Which of the 14 crystals of four elements has a band gap of 1.747 eV? A result within 0.200 eV is accepted, and the band gap is obtained for each candidate separately from HSE06 calculations in VASP 6.6.1. Before the values were computed, the structures were relaxed with PBE.

The search is guided by the mean atomic mass, which is known for each candidate and given in the table below.

<table>
<tr><th>candidate</th><th>structure</th><th>mean atomic mass (u)</th></tr>
<tr><td>Al3InB2N6</td><td>P3m1</td><td>25</td></tr>
<tr><td>Li2GaInO4</td><td>C222_1</td><td>33</td></tr>
<tr><td>Sc2SiGeO7</td><td>Cm</td><td>28</td></tr>
<tr><td>Nb2RuWO8</td><td>P-1</td><td>50</td></tr>
<tr><td>AlGaInP3</td><td>Imm2</td><td>51</td></tr>
<tr><td>MgGeAsP</td><td>I2_12_12_1</td><td>51</td></tr>
<tr><td>TaPb2BiO6</td><td>Fm-3m</td><td>90</td></tr>
<tr><td>KScPBr</td><td>R3m</td><td>49</td></tr>
<tr><td>Ba2SnPbO6</td><td>Fm-3m</td><td>70</td></tr>
<tr><td>ScAlGa2O6</td><td>Cm</td><td>31</td></tr>
<tr><td>Al2GaInN4</td><td>Pm</td><td>37</td></tr>
<tr><td>InAuIN</td><td>I2_12_12_1</td><td>113</td></tr>
<tr><td>Zn2HgAsP</td><td>P4mm</td><td>87</td></tr>
<tr><td>Ga5As2PN2</td><td>Cm</td><td>56</td></tr>
</table>

For crystals of four elements, earlier results indicate that the band gap is mostly smaller where the mean atomic mass is higher. This trend is used in choosing the next candidate.

The first candidate is InAuIN, and its band gap is found to be 0.870 eV.

The value lies below the target. A candidate with a lower mean atomic mass is therefore needed, and TaPb2BiO6, with 90 u, is calculated, giving 1.559 eV.

This meets the target: TaPb2BiO6 gives 1.559 eV.